There are 12 crystals that contain mercury to choose from. The aim is a volume per atom of 10.34 Å³, within 0.70 Å³. Candidates are calculated one after the other with r2SCAN+D3(BJ)-ATM in the unnamed code. The table gives the mean atomic mass of each candidate. These values are known in advance.

<table>
<tr><th>candidate</th><th>structure</th><th>mean atomic mass (u)</th></tr>
<tr><td>CdHgTeSe</td><td>Pmm2</td><td>129.89</td></tr>
<tr><td>LiHgB2C2</td><td>P-3m1</td><td>42.20</td></tr>
<tr><td>SrHgPI</td><td>Pmm2</td><td>111.52</td></tr>
<tr><td>HgSe</td><td>zinc blende</td><td>139.78</td></tr>
<tr><td>CdHg3Te4</td><td>P-4m2</td><td>153.07</td></tr>
<tr><td>HgO</td><td>P3_221</td><td>108.29</td></tr>
<tr><td>Hg2SeS</td><td>P-4m2</td><td>128.05</td></tr>
<tr><td>ZnHg2TeS2</td><td>Imm2</td><td>109.71</td></tr>
<tr><td>Hg3SeS2</td><td>Cm</td><td>124.14</td></tr>
<tr><td>HgSe</td><td>P3_221</td><td>139.78</td></tr>
<tr><td>MgHg2SeS2</td><td>P3m1</td><td>94.76</td></tr>
<tr><td>Mg2Cd2HgSe5</td><td>C2</td><td>86.89</td></tr>
</table>

The choice is guided by a trend. For crystals that contain mercury, those with a higher mean atomic mass mostly show a larger volume per atom.

1. A first calculation, for HgO, gives a volume per atom of 16.44 Å³.
2. The result lies above the target. We therefore turn to a crystal with a lower mean atomic mass: Mg2Cd2HgSe5, at 86.89 u. Its value is 27.54 Å³.
3. The rule of thumb fails for Mg2Cd2HgSe5. Its result lies further from the target. So the mean atomic mass is only a partial guide, and the search continues. Since the value was above the target, LiHgB2C2 was tried next, with a lower mean atomic mass of 42.20 u. The result was 10.41 Å³.

This is the crystal we were looking for.